The question is which of 13 crystals that contain silicon has a band gap of 5.717 eV, within 0.200 eV. I calculate the band gap for one candidate at a time with LDA in SIESTA 5.4.2. The geometries had been relaxed with PBE before I ran these calculations.

The mean atomic mass is already known for each candidate:

```
candidate          mean atomic mass (u)
TiTaSiGe (Pmmm)                    82.4
MgZnSiGeO6 (R3)                    28.6
Hf2SiC (Pmm2)                      99.3
SiO2 (I4_1/amd)                    20.0
Zr5Si3 (P6_3/mcm)                  67.5
W2SiGeO8 (Pmmm)                    49.7
Ti2Si2SN4O (Cm)                    25.6
CdSiO3 (C2/m)                      37.7
ZnSiN2 (R3m)                       30.4
Si2Sn (I-4m2)                      58.3
TiTaNbSi6 (P2)                     54.5
Si3N4 (I-43d)                      20.0
Be2SiGeAs2P2 (P1)                  41.3
```

In earlier results for crystals that contain silicon, the ones with a higher mean atomic mass have mostly shown a smaller band gap. This guides which candidate I try next.

I start with TiTaNbSi6. Its band gap comes out as 0.000 eV. The value is below the target. I move to SiO2, whose mean atomic mass is lower (20.0 u), and obtain 5.657 eV. This crystal is the one I was looking for, so the search ends here.